Finding the thickness of a film with (0001) faces that gives SiO2 (P3_221) the wanted minimum direct gap

The minimum direct gap of SiO2 (P3_221) depends on the thickness of a film with (0001) faces. Target: 3.641 eV, tolerance 0.009 eV. Each run is a PBEsol calculation in Quantum ESPRESSO 7.5. The calculations cover 5.5, 7.3, 9.1 and 10.9 Å. No other settings are available.

The first run is at 9.1 Å. It gives 3.783 eV. That is too high. One run does not show which way to go, so a second run is made at 10.9 Å. It gives 3.822 eV.

That step moved away from the target. A run on the other side, at 7.3 Å, gives 3.671 eV. Still short of the target. We continue in the same direction to 5.5 Å and get 3.644 eV. The target was 3.641 eV. This result is within the tolerance, so the search stops.